## Finding the share of Cd replaced by Ti at which CdSe (wurtzite) reaches a target lattice parameter c

Using the unnamed code at the PBEsol level, I search for the share of Cd replaced by Ti that brings the lattice parameter c of CdSe (wurtzite) to 7.0155 Å, with a tolerance of 0.0008 Å. Only the settings 0, 5.56, 12.5 and 25 % could be computed, so the answer has to be chosen from among them.

My first run, at 12.5 %, gives 7.0136 Å. The value lies below the target. With only one point I cannot tell the direction, so I try 25 % next and obtain 6.9049 Å. The change moved away from the target. I therefore try 5.56 %, on the opposite side, and obtain 7.0155 Å. This matches the target of 7.0155 Å within the tolerance, so I stopped the search after three runs.